## Adjusting share of P replaced by As to reach a target volume per atom for AlP (zinc blende)

Using MACE-MPA-0+D3(BJ) in MACE, I search for the share of P replaced by As that gives AlP (zinc blende) a volume per atom of 22.80 Å³, with a tolerance of 0.10 Å³. The available settings are 0, 25, 50, 75 and 100 %. I cannot run the calculation at any other value.

The first run, at 25 %, gives 20.73 Å³. Since the result is too low and one point does not show the direction, I add a run at 0 %. It yields 20.13 Å³. Going the other way from the last step, I run at 50 % and obtain 21.37 Å³. The last step went the right way but not far enough, so I run further on at 100 %. It gives 22.76 Å³. This result is close enough to the target of 22.80 Å³, and I end the search after four runs.